The question considered here is which of 9 crystals of space group P3m1 reaches a mean nearest-neighbour distance of 2.888 Å to within 0.020 Å. Calculations in GPAW 26.7.0 with PBE+D3(BJ) address it, candidate by candidate.

The table below gives the mean atomic mass of the candidates, known before the search begins.

| candidate | mean atomic mass (u) |
|---|---|
| SnTeSe | 108.43 |
| In2CdAg2S5 | 71.81 |
| ZrSn2Te3Se3 | 105.37 |
| In2AsP | 83.88 |
| V2W2TeS7 | 68.47 |
| Al2Sb4As3P3 | 71.56 |
| TiPtS4 | 61.86 |
| Zn2PI | 72.16 |
| Ge3SnSeS7 | 53.33 |

In selecting candidates, use is made of the observation, based on earlier results for crystals of space group P3m1, that a higher mean atomic mass is mostly associated with a larger mean nearest-neighbour distance. The first candidate is In2CdAg2S5, with a mean nearest-neighbour distance of 2.464 Å. This value is too low, so a crystal with a higher mean atomic mass is considered next: SnTeSe, whose mean atomic mass is 108.43 u. It gives 2.892 Å. The deviation from the target lies within the tolerance. This crystal is accordingly the one sought, found after two runs.